We look for the share of Pb replaced by Sn at which CdPb3Te3Se (Pmmm) has a lattice parameter c of 8.6834 Å, within 0.0090 Å, and run PBEsol calculations in VASP to find it. The workflow accepts only 0, 16.7, 66.7, 83.3 and 100 % as settings, so the answer has to come from this list.

We start at 16.7 % and get 8.7586 Å.

The value is too high. With only one run we cannot tell the direction, so a second run at 0 % follows and gives 8.7949 Å.

From the last two runs, a linear estimate gives about 51 %. The nearest setting we can use is 66.7 %, and it gives 8.6816 Å.

That is close enough to the target of 8.6834 Å, and the search ends.